Calculations with PBE in VASP 6.6.1 were used to find the biaxial strain in the (0001) plane at which WN (WC type) has a Fermi velocity of 6.91 ×10⁵ m/s, within 0.01 ×10⁵ m/s. No setting other than -1.2, 0, +1.2 and +2.4 % is accessible to the calculations.

At 0 %, the first calculation gave 6.95 ×10⁵ m/s.

Since one run alone gives no direction and the value was too high, a second run followed at −1.2 %. It yielded 7.08 ×10⁵ m/s.

The direction of the last step was wrong. A run on the other side, at +2.4 %, gave 6.78 ×10⁵ m/s.

A straight line through the last two runs reaches the target at about +0.8 %. The nearest available setting is +1.2 %, which gave 6.91 ×10⁵ m/s.

This meets the tolerance. In total, the search required four runs.